For Co2Sn3Pb (Fmm2), the goal is a change in volume per atom of -2.272 % within 0.300 %, and the pressure that gives it is sought through PET-OMat-S calculations in UPET 0.3.1. The available settings were limited to 2, 4, 6 and 8 GPa.

A first run is made at 8 GPa and gives -7.215 %. With the first setting already at the limit of the range and its result too low, every remaining candidate lies on one side. Next in line is 4 GPa, with a result of -4.056 %.

According to a straight line through the two latest runs, the target should be met near 1.7 GPa. The nearest setting, 2 GPa, gives -2.169 %. This is within the tolerance, and the search ends after three runs.